Which biaxial strain in the (001) plane gives Y2Mg3As4 (P-43m) a mean nearest-neighbour distance of 2.741 Å, within 0.001 Å? Each run is a PBE calculation in Quantum ESPRESSO. The available settings are -0.75, 0, +0.75 and +1.5 %, and no runs can be made at other values.

The first run, at 0 %, gives 2.748 Å. Current value: too high. It is known that stretching a crystal usually moves its atoms apart. This points to −0.75 % as the next setting, and it gives 2.741 Å. That is near enough to 2.741 Å, so the search ends after two runs.